At which share of Au replaced by Pd does the bulk modulus of Au (fcc) come to 171.24 GPa within 1.00 GPa? This was determined from a series of PBEsol calculations performed with SIESTA. Runs are available at 0, 12.5, 62.5, 75 and 100 % and at no other settings.

The first run, at 100 %, gives 216.08 GPa.

Since the first run was made at an extreme setting and the value obtained was too high, the remaining settings all lie on one side. Of these, 62.5 % is the next, and it gives 185.93 GPa.

As the value moved towards the target without reaching it, we went on to 12.5 %, where the result is 174.80 GPa.

The previous step fell short of the target while moving the right way. The next setting, 0 %, gives 168.74 GPa.

Between the neighbouring settings 0 % and 12.5 % the result passes through the target of 171.24 GPa, but neither setting itself comes within the tolerance. The best available result is therefore that for 0 %, 168.74 GPa. On a linear interpolation, the target corresponds to about 5 %.

For completeness, the calculations are collected in the following table in chronological order.

| share replaced (%) | bulk modulus (GPa) |
|---|---|
| 100 | 216.08 |
| 62.5 | 185.93 |
| 12.5 | 174.80 |
| 0 | 168.74 |